## Finding the strain along the line at right angles to a shortest lattice vector under uniaxial stress at which Ti2Se3S (single layer) reaches a given mean nearest-neighbour distance

For Ti2Se3S (single layer), a mean nearest-neighbour distance of 2.4537 Å is wanted, with a tolerance of 0.0006 Å. The strain along the line at right angles to a shortest lattice vector under uniaxial stress is changed from run to run, and the mean nearest-neighbour distance is calculated each time with PET-OMAD-S in UPET. It should be kept in mind that runs are possible at -1.5, -0.75, 0, +0.75 and +1.5 % and at no other settings.

A value of 2.4610 Å is found in the first run, which is made at 0 %. A value that is too high has been obtained. As stretching a crystal usually moves its atoms apart, the next run is made at -0.75 %. This run yields 2.4574 Å. From the last two runs, a straight line gives about -1.52 % for the target. The closest available setting, -1.5 %, is chosen, and 2.4535 Å is found. The result is close enough to the target, 2.4537 Å, and no further runs are needed. In total, three runs were made.